## Finding the isotropic strain that gives HfSi (Pnma) its target volume per atom

This memo tracks a search: for HfSi (Pnma), what isotropic strain brings the volume per atom to 15.8 Å³ within 0.1 Å³? Each run uses PBE in the unnamed plane-wave code. The settings available for runs are -2.7, -0.83, 0 and +0.2 %, and only those.

We start at +0.2 % and get 17.3 Å³. So far the result is too high. We know that a stretched lattice has more volume per atom, so that points to 0 % as the next setting. It gives 17.2 Å³. From the last two runs, a linear estimate lands at about −2.80 %. The closest setting we can use is −2.7 %. Result: 15.8 Å³. The search ends here, since this is within the tolerance. Total: three runs.